**Screening crystals that contain yttrium by their minimum direct gap**

We are looking for a crystal among 15 crystals that contain yttrium whose minimum direct gap is 2.0 eV to within 0.1 eV. The minimum direct gap is calculated for one candidate after another, using PBEsol in Elk 10.4.9. Before these calculations, the structures had been relaxed with another method, r2SCAN.

To guide the search, we can use the mean atomic mass of each candidate, which is already known and given in the table.

```
candidate  structure  mean atomic mass (u)
Y2S3           P-3m1                  54.8
YScAlN3         Imm2                  33.8
Y3ScGa2N6       C2/m                  44.6
YSc3In2N6       Amm2                  44.8
YScAlN3         P3m1                  33.8
Y2Sc5InN8       C222                  39.3
Y2O3           P-3m1                  45.2
YSc2InN4        Pmmm                  43.7
Y2Sc5GaN8       C222                  36.5
YScInN3         Imm2                  48.5
YTaO4          P-4m2                  55.6
YSc2AlN4        Pmmm                  32.7
Y3InN4          R-3m                  54.7
YN          P6_3/mmc                  51.5
Y3AlN4            Cm                  43.7
```

Our choice was guided by earlier results for crystals that contain yttrium, which show that those with a higher mean atomic mass mostly also have a larger minimum direct gap.

We begin the search with Y3ScGa2N6 and obtain a minimum direct gap of 1.2 eV.

The result is below the target. Following the rule of thumb, we turn to a higher mean atomic mass and try YN (51.5 u), which gives 0.9 eV.

The result for YN does not fit the rule of thumb, since it lies further from the target than before. More than the mean atomic mass must play a part, so we keep searching. We need to bring the value up, so the next crystal should have a higher mean atomic mass. We pick YTaO4 (55.6 u) and get 2.8 eV.

The last two results define a straight line, which meets the target at a mean atomic mass of about 53.9 u. Of the remaining candidates, Y3InN4 with 54.7 u is nearest to this, and it gives 1.4 eV.

We need to bring the value up, so the next crystal should have a higher mean atomic mass. We pick Y2S3 (54.8 u) and get 2.0 eV.

With this result the crystal meets the requirement, and the search stops.